The task: find the strain along [110] under uniaxial stress that gives Ba2TiSnO6 (P4mm) a volume per atom of 13.518 Å³, within 0.010 Å³. We use PET-MAD-S 1.6+D3(BJ) in UPET 0.3.1. Only the settings -1.5, 0, +1.5 and +3 % are available for a run, and the search stays within them.

Starting at +3 %, we find 13.626 Å³. So far the value is too high. We know that stretching a crystal usually gives it more volume. This points to 0 % as the next setting, and it yields 13.423 Å³. The last two runs, joined by a straight line, point to about +1.4 %. At +1.5 %, the nearest available setting, we find 13.523 Å³. This lies within the tolerance, so the search stops after three runs.